This search goes through 13 crystals of space group Cm that contain phosphorus until one reaches a shear modulus of 39.38 GPa within 0.90 GPa. Calculations use PET-OMat-S+D3(BJ) in UPET, one candidate at a time.

For each candidate, the formation energy is already known from previous calculations:

| candidate | formation energy (eV/atom) |
|---|---|
| AlInSbP | -0.1764 |
| Al3In3Bi3As2P | -0.0244 |
| Ga2AsP | -0.3426 |
| Ga5As4P | -0.3098 |
| GaAsP2 | -0.0159 |
| Al3In5Sb4As2P2 | -0.1199 |
| AlGa4AsP4 | -0.4106 |
| Al4B3P7 | -0.3461 |
| Al3Ga2InP6 | -0.4489 |
| Al5As4P | -0.4412 |
| AlGa4As4P | -0.3328 |
| Al2Ga5InP8 | -0.4038 |
| Al2In4As3P3 | -0.2555 |

Among crystals of space group Cm that contain phosphorus, a higher formation energy has mostly gone with a lower shear modulus in earlier results. The search uses this to pick candidates. We start with Al3Ga2InP6. Its shear modulus comes out as 44.26 GPa. Above the target, so the search turns to a higher formation energy. Al2Ga5InP8, at -0.4038 eV/atom, yields 44.93 GPa. Al2Ga5InP8 goes against the rule of thumb: its result is further from the target, so other factors besides the formation energy matter. Since the value is too high, we choose Ga2AsP, whose formation energy is higher at -0.3426 eV/atom. The result is 44.11 GPa. Since the value is too high, we choose Al2In4As3P3, whose formation energy is higher at -0.2555 eV/atom. The result is 31.28 GPa. A straight line through the last two results puts the target at a formation energy of about -0.3105 eV/atom. Of the remaining candidates, Ga5As4P comes nearest (-0.3098 eV/atom) and gives 39.92 GPa. With this result, the sought crystal is found and the search is complete.